Among 12 crystals of three elements, the aim was an effective electron mass of 1.592 mₑ to within 0.060 mₑ. Each candidate was calculated in turn with PBEsol in Quantum ESPRESSO 7.5.

The band gap of each candidate was known from earlier calculations:

| candidate | structure | band gap (eV) |
|---|---|---|
| ScTaO4 | Cmc2_1 | 3.45 |
| NaMnO2 | P2/c | 1.27 |
| MnCdS2 | R3m | 0.31 |
| AlB3P4 | Cm | 0.30 |
| Al4SbAs3 | P3m1 | 0.57 |
| GaCuO2 | P6_3/mmc | 0.95 |
| AgHS | Pmc2_1 | 1.02 |
| HfGaAu | half-Heusler | 0.57 |
| Ga3InN4 | P3m1 | 0.69 |
| K2ClF | P4/mmm | 5.11 |
| LiAlSe2 | R3m | 0.75 |
| Zn3BeO4 | P3m1 | 1.26 |

We relied on a trend seen earlier for crystals of three elements, where those with a larger band gap mostly also had a larger effective electron mass.

For the first candidate, AgHS, the effective electron mass came out as 0.329 mₑ. This was too low, so the next candidate had a larger band gap: ScTaO4, at 3.45 eV. It gave 2.054 mₑ. To bring the value down, we picked NaMnO2, with a smaller band gap of 1.27 eV, and obtained 1.599 mₑ. That matched the target of 1.592 mₑ, so the search stopped after three runs.